# The effective hole mass of crystals of three elements: a screening for a target value

We seek a crystal with an effective hole mass of 0.51 mₑ, within 0.01 mₑ, among 11 crystals of three elements. Each candidate is calculated in turn with LAK, using VASP 6.6.1. The atomic positions and cell shapes had been optimised with PBEsol in advance. The starting point is the minimum direct gap of each candidate, taken from earlier calculations. The table lists them.

\begin{tabular}{lr}
\hline
candidate & minimum direct gap (eV) \\
\hline
InBN2 (P3m1) & 1.33 \\
Zn5SeS4 (R3m) & 2.67 \\
Sn2Se3S (C2) & 1.95 \\
ScAlO3 (cubic perovskite) & 2.78 \\
CdPb5Se6 (C2/m) & 1.32 \\
CdPb5Te6 (C2/m) & 1.39 \\
Zn5TeS4 (I-4m2) & 2.10 \\
Li3ICl2 (I4/mmm) & 5.76 \\
ScGaO3 (P6\_3/mmc) & 3.99 \\
CdPb5S6 (C2/m) & 1.45 \\
MgHg2S3 (Pmn2\_1) & 0.90 \\
\hline
\end{tabular}

Among crystals of three elements, the minimum direct gap and the effective hole mass mostly rise together, according to earlier results. The search uses this relation.

1. The first candidate is CdPb5Se6. Its effective hole mass comes out as 0.38 mₑ.
2. This result is too low. A crystal with a larger minimum direct gap is taken next. This is Zn5TeS4, with a minimum direct gap of 2.10 eV, and it gives 0.47 mₑ.
3. Fitting a straight line through the last two results points to a minimum direct gap of about 2.45 eV. Zn5SeS4 is the closest candidate left, at 2.67 eV, and gives 0.48 mₑ.
4. A linear estimate based on the two most recent results suggests a minimum direct gap of about 4.38 eV. The nearest remaining crystal is ScGaO3, whose minimum direct gap is 3.99 eV. It gives 1.12 mₑ.
5. The last two results define a straight line that meets the target at a minimum direct gap near 2.73 eV. The candidate ScAlO3, with 2.78 eV, comes closest. The calculation gives 0.67 mₑ.

The search ends without a match. The results so far and the rule that guided the search put the minimum direct gap of the wanted crystal between 2.67 eV and 2.78 eV. None of the untried candidates falls in that range. The closest result was that of Zn5SeS4, at 0.48 mₑ.